This search looks for a crystal with a surface energy of 1.4 J/m², within 0.1 J/m², among 13 films with (001) faces. The surface energy is calculated with PBE in Quantum ESPRESSO 7.5, one candidate at a time.

For each candidate, the mean nearest-neighbour distance is already known from earlier calculations. The table shows these values.

```
candidate     crystal structure    film  mean nearest-neighbour distance (Å)
RbF(001)              rock salt  11.5 Å                                2.820
Ga2O3(001)                 C2/m  11.4 Å                                1.871
RuSi(001)                 P2_13   7.1 Å                                2.428
Ni2SiGe(001)             P2_1/m  11.5 Å                                2.313
GeSnO4(001)              P2_1/c   5.1 Å                                1.864
LaSb(001)             rock salt   9.8 Å                                3.226
LuScO3(001)                C2/m  17.6 Å                                2.108
PtSn4(001)                 Ccce   9.8 Å                                2.728
MoSi2(001)               I4/mmm  11.8 Å                                2.558
InTe(001)             rock salt   9.4 Å                                3.116
SiGeO4(001)              P2_1/c   7.1 Å                                1.706
PdSbTe(001)               P2_13  13.3 Å                                2.705
ZrO2(001)              I4_1/amd   8.1 Å                                2.084
```

In earlier results for films with (001) faces, the mean nearest-neighbour distance and the surface energy mostly move in opposite directions. Candidates with a larger mean nearest-neighbour distance are therefore expected to have a lower surface energy. This guides the choice. The first candidate is LaSb(001). Its surface energy comes out as 0.5 J/m². The result lies below the target. The search moves to a smaller mean nearest-neighbour distance. The next candidate is PdSbTe(001), with 2.705 Å. It yields 0.4 J/m². The result for PdSbTe(001) moved away from the target, against the rule of thumb. So the mean nearest-neighbour distance is not all that counts. The search continues. Since the value is too low, the next crystal needs a smaller mean nearest-neighbour distance. ZrO2(001) has a mean nearest-neighbour distance of 2.084 Å. Its calculated value is 1.1 J/m². Fitting a straight line to the last two results gives a mean nearest-neighbour distance of about 1.818 Å. Of the candidates left, GeSnO4(001) is closest, with 1.864 Å. It yields 1.1 J/m². The target is higher than this result. The next choice is SiGeO4(001), whose mean nearest-neighbour distance is smaller, at 1.706 Å. It gives 1.4 J/m². The sought crystal has been found. No further candidates are checked.